This section asks which biaxial strain in the (001) plane gives Th3Tl5 (Cmcm) a density of 12.82 g/cm³, within 0.01 g/cm³, and answers it with PBEsol calculations in the unnamed plane-wave code. Calculations can be done at -0.5, 0, +0.5 and +1 % and at no other setting.

A first calculation at 0 % yields 12.96 g/cm³.

It is known that stretching a crystal usually lowers its density. With the current value too high, the search continues at +1 %, which yields 12.82 g/cm³. With 12.82 g/cm³ at +1 %, the target of 12.82 g/cm³ is met after two runs.